At which biaxial strain in the (001) plane does the minimum direct gap of Ga2AsP (P-4m2) reach 0.783 eV, within 0.020 eV? Calculations with PBEsol in FLEUR answer this. Runs can only be done at -2, -1, 0, +1 and +2 %. Nothing in between is available.

We start at -2 % and obtain 1.130 eV.
With the first run at an extreme setting giving too high a value, there was only one way to go, and -1 % was run next, giving 1.089 eV.
The target is still ahead in the same direction. At 0 %, the result is 1.043 eV.
The value moved toward the target without reaching it. Going further, to +1 %, gives 0.923 eV.
The linear estimate from the last two runs puts the target near +2.2 %. We run at +2 %, the closest setting, and obtain 0.772 eV.
The target of 0.783 eV is met within the tolerance, and the search finishes after five runs.